At what thickness of a film with (110) faces does BP (zinc blende) reach a mean nearest-neighbour distance of 1.9221 Å, within 0.0009 Å? To find out, I run calculations with LDA in CP2K 2026.2. For reference, the settings that can be run are 4.8, 9.6, 14.4 and 19.2 Å. Values in between cannot be computed directly.

At 4.8 Å the result is 1.9087 Å. Only one direction is open now. The first run used the setting at the edge of the range and fell short, so the next run uses 9.6 Å. Its result is 1.9105 Å. The direction was right, the step too short. At 14.4 Å the value is 1.9219 Å. The result is within the tolerance, so no further runs are needed. The search took three runs in total.